The task is to pick out, from 10 crystals of two elements, a crystal whose minimum direct gap is 4.5 eV within 0.1 eV. Candidates are run one after another with HISS in the unnamed plane-wave code. Before these runs the structures were relaxed with a different method, r2SCAN.

The table gives the mean atomic mass of every candidate, already known before the search.

```
candidate,structure,mean atomic mass (u)
Cu2O,Pn-3m,48
GaSb,wurtzite,96
Mg2Ge,antifluorite,40
SnO2,Pbca,50
Ga3Os,P4_2/mnm,100
Ga2O3,R-3c,37
Ga3Fe,P4_2/mnm,66
Si7Ge5,P3m1,47
ZnS,wurtzite,49
V2O5,Pmmn,26
```

For crystals of two elements, a higher mean atomic mass has mostly gone with a smaller minimum direct gap in earlier results. This guides the choice here. First candidate: Ga3Os, minimum direct gap 1.7 eV. Going to a lower mean atomic mass because the value is too low: SnO2, mean atomic mass 50 u, result 4.2 eV. The last two results, joined by a straight line, meet the target at a mean atomic mass of about 44 u. Of the remaining crystals, Si7Ge5 (47 u) is closest. It gives 1.9 eV. Against the rule of thumb, Si7Ge5 ends up further from the target. Evidently the mean atomic mass alone does not decide it. Continuing the search. Result below target. Next candidate V2O5, whose mean atomic mass of 26 u is lower. It gives 4.5 eV. This is the crystal sought (target 4.5 eV). Search stopped after four runs.